**Finding the biaxial strain in the (10-10) plane that gives CoPd (R-3m) a chosen mean nearest-neighbour distance**

At which biaxial strain in the (10-10) plane does the mean nearest-neighbour distance of CoPd (R-3m) reach 2.633 Å, within 0.003 Å? Calculations with PBE in VASP answer this. The available settings are -1.5, -0.75, 0, +0.75 and +1.5 %, and no others can be run.

A first run at 0 % gives 2.646 Å. So far the result is too high. It is known that stretching a crystal usually moves its atoms apart. This points to -1.5 % as the next setting, which gives 2.618 Å. A straight line through the last two points crosses the target at about -0.70 %. Of the available settings, -0.75 % is nearest. It gives 2.632 Å. This is within the tolerance. The search is complete.